## Setting the density of states near the Fermi level of WP2 (C2/m) by thickness of a film with (100) faces

The aim here is to find the thickness of a film with (100) faces at which WP2 (C2/m) has a density of states near the Fermi level of 0.430 states/eV per atom, give or take 0.005 states/eV per atom. Each run uses PBEsol in GPAW 26.7.0. The available settings are limited to 3.7, 7.4, 11.1 and 14.8 Å.

Run one is at 3.7 Å and comes out at 0.575 states/eV per atom. Run one used an extreme setting, and its value was too high. That leaves settings on one side only, and 7.4 Å comes next, giving 0.500 states/eV per atom. Right direction, but still short of the target. The next run is further along, at 11.1 Å, and gives 0.429 states/eV per atom. This result is within tolerance, and the search is done.